Which biaxial strain in its plane gives GeSe (single layer) an electron affinity of 3.60 eV? A deviation of up to 0.01 eV is accepted. The electron affinity is calculated with PBE in VASP. Runs are possible only at 0, +0.75, +1.5 and +3 %.

The first run, at 0 %, gives 3.39 eV.
The value from the first run is too low. That run used an extreme setting, so every remaining setting lies on one side. We try +0.75 % next and get 3.45 eV.
The linear estimate from the last two runs is about +2.62 %. We take +3 %, the nearest available, and obtain 3.60 eV.
Close enough to the target of 3.60 eV. The search ends after three runs.

The runs, in the order they were carried out, are collected here.

```json
[
  {"strain (%)": 0, "electron affinity (eV)": 3.39},
  {"strain (%)": 0.75, "electron affinity (eV)": 3.45},
  {"strain (%)": 3, "electron affinity (eV)": 3.60}
]
```